## Finding a wanted band gap among crystals that contain titanium

The task is to find, among 14 crystals that contain titanium, a crystal with a band gap of 0.17 eV, within 0.02 eV. Each candidate is calculated in turn with LDA in VASP. The crystal structures were relaxed beforehand with r2SCAN+D3(BJ). Here are the candidates together with their known mean atomic mass.

```
candidate	structure	mean atomic mass (u)
ZrHf2TiS8	P2/m	62.71
Ti4BrN4Cl3	Fmm2	36.15
Hf4TiSnS12	P-1	70.29
ZrTiSe4	P2/m	75.83
Zr3TiTe8	R-3m	111.86
Zr3TiSe8	Pmm2	79.44
Hf2TiTe2Se4	P3m1	108.44
Hf3TiS8	P2/m	69.98
HfTiS4	P2/m	59.10
HfTiTe2Se2	Pm	106.58
HfTiSe2S2	P2/m	74.74
HfTiO6	Pm	40.29
Hf2TiS6	C2/m	66.36
HfTiSe4	C2/m	90.37
```

In earlier results for crystals that contain titanium, mean atomic mass and band gap mostly move in opposite directions: a higher mean atomic mass tends to mean a smaller band gap.

The first candidate is ZrTiSe4, with a band gap of 0.00 eV. That is too low, so the next candidate should have a lower mean atomic mass: Hf4TiSnS12, with 70.29 u. It gives 0.16 eV. This is close enough, so the search ends with this crystal after two runs.